To identify which of 10 crystals that contain niobium reaches a formation energy of −1.403 eV/atom, within 0.090 eV/atom, the candidates are calculated in turn with LAK in VASP.

For every candidate, the mean atomic mass is already available, as listed below.

| candidate | structure | mean atomic mass (u) |
|---|---|---|
| Nb3Sb | Pm-3n | 100.1 |
| Zr2NbN3 | P-6 | 52.9 |
| NbAs | I4_1md | 83.9 |
| TaNbRu2 | I4/mmm | 119.0 |
| Nb2PC | P6_3/mmc | 57.2 |
| TiTaNbN3 | P3m1 | 60.6 |
| TaNbAs4 | P2/c | 95.6 |
| NbAlO4 | P-4m2 | 30.6 |
| NbGaO4 | I-4m2 | 37.8 |
| TaNbAs2 | Pc | 105.9 |

Earlier results for crystals that contain niobium indicate that a higher mean atomic mass mostly comes with a higher formation energy, and the candidates are chosen with this in mind.

For TaNbAs4, taken first, the formation energy is found to be −0.471 eV/atom. This is too high, so a crystal with a lower mean atomic mass is taken next: TiTaNbN3, with 60.6 u. It gives −1.206 eV/atom. A mean atomic mass of about 51.2 u is estimated for the target by a straight line through the last two points. Zr2NbN3, with 52.9 u, comes nearest and yields −1.439 eV/atom. This crystal matches the target of −1.403 eV/atom, and the search is stopped.